This page follows a search among 14 crystals that contain strontium for an effective hole mass of 1.614 mₑ, within 0.090 mₑ. Each candidate gets its own r2SCAN calculation in VASP. Earlier calculations give the band gap for every candidate, as the following table shows.

| candidate | structure | band gap (eV) |
|---|---|---|
| SrO2 | I4/mmm | 3.5 |
| SrGe6N8 | Imm2 | 3.4 |
| Sr3As2O8 | R-3m | 4.9 |
| SrCa2Te3 | C2/m | 2.0 |
| Sr2TaBiO6 | R-3 | 2.8 |
| SrCaPt2O6 | P-6m2 | 1.9 |
| Sr2Ca2BiSbO | I4mm | 1.2 |
| BaSrO4 | P4/mmm | 3.1 |
| Sr3PbO4 | Pm-3m | 1.9 |
| SrAlSnH | P3m1 | 0.9 |
| Sr2SiGeO6 | Pmma | 1.7 |
| SrCu2S2 | I4/mmm | 1.4 |
| SrZnO2 | Pnma | 2.7 |
| SrS2 | I4/mmm | 1.9 |

For crystals that contain strontium, earlier results link a larger band gap to a larger effective hole mass in most cases, and we pick candidates accordingly.

The first candidate is SrAlSnH, and its effective hole mass comes out as 0.192 mₑ. The value falls short, and SrZnO2 (band gap 2.7 eV, which is larger) comes next, giving 1.649 mₑ. So this crystal is the one we look for, found after two runs.